For HfO2 (I4_1/amd), I look for the biaxial strain in the (001) plane that brings the mean nearest-neighbour distance to 2.0850 Å, with a tolerance of 0.0010 Å. Each run is a vdW-DF calculation in SIESTA. For this question, I am limited to -1, -0.5, 0, +0.5 and +1 %.

The first run, at +0.5 %, gives 2.0921 Å. My result is too high at this point. Since stretching a crystal usually moves its atoms apart, the next setting should be −0.5 %. It gives 2.0785 Å. A straight line through the last two runs reaches the target at about −0.02 %. The nearest setting available is 0 %, which gives 2.0850 Å. This is within the tolerance, so the search ends here.

The table below lists all the runs I have just described, in the order in which I made them.

| strain (%) | mean nearest-neighbour distance (Å) |
|---|---|
| 0.5 | 2.0921 |
| −0.5 | 2.0785 |
| 0 | 2.0850 |